It was to be found at which biaxial strain in the (100) plane the effective electron mass of HfO2 (P2_1/c) comes to 1.52 mₑ, within 0.01 mₑ. For this, calculations were run with optB86b-vdW in VASP. The calculations were done on structures that had previously been relaxed with PBE. The settings at which runs are possible are limited to -1.5, -1, -0.5 and 0 %.

The search was started at 0 %, where 1.44 mₑ was obtained.

Since the first run already used an extreme setting and its value came out too low, the search could only continue in one direction. The next run was made at −1 %, which gave 1.52 mₑ. This lies within the tolerance, and the search was stopped after two runs.